Goal: among 9 crystals that contain aluminium, one with an elastic constant C44 of 79 GPa, within 2 GPa. Candidates run one by one with PET-MAD-S 1.6+D3(BJ) in UPET 0.3.1. The table gives the formation energy of each candidate, taken from earlier calculations.

| candidate | formation energy (eV/atom) |
|---|---|
| AlCd2AgS4 (I-42m) | -0.92 |
| Al5Sb4As (I-4) | -0.29 |
| ZnAlInS4 (I-4) | -1.09 |
| Al3GaIn2N6 (P31m) | -0.93 |
| AlGa3TlSb5 (R3m) | -0.13 |
| AlSb (zinc blende) | -0.22 |
| Al5Sb2P3 (R3m) | -0.44 |
| YScAlN3 (P3m1) | -1.82 |
| Al2GaIn2P5 (R3m) | -0.50 |

Among crystals that contain aluminium, a higher formation energy has mostly gone with a lower elastic constant C44 in earlier results. The choice follows this. The first candidate, AlGa3TlSb5, gives 21 GPa. The result is too low, so Al3GaIn2N6 follows, its formation energy lower at -0.93 eV/atom. Result 78 GPa. This crystal lies within tolerance of the target, and the search is complete.